Which of 9 crystals of space group Pmma that contain oxygen has a minimum direct gap of 2.51 eV, to within 0.08 eV? I answer it with HSE06@PBE in GPAW 26.7.0, one candidate after another. Before these calculations, r2SCAN serves to relax the crystal structures.

I start from the known mean atomic mass of the candidates, listed here.

| candidate | mean atomic mass (u) |
|---|---|
| YZrNO2 | 45 |
| LuHfNO2 | 80 |
| SnSiO4 | 35 |
| YHfNO2 | 63 |
| ZnCdSnO4 | 51 |
| LuZrNO2 | 62 |
| NaLaZr2O6 | 44 |
| LaZrNO2 | 55 |
| LaHfNO2 | 73 |

I let earlier results for crystals of space group Pmma that contain oxygen guide the choice. In those, the minimum direct gap is mostly smaller where the mean atomic mass is higher.

My first calculation is for SnSiO4 and gives 4.24 eV. That is too high, so I take a crystal with a higher mean atomic mass next: LaZrNO2, whose mean atomic mass is 55 u. It gives 2.53 eV. It falls within the tolerance, so this crystal is the one, found after two runs.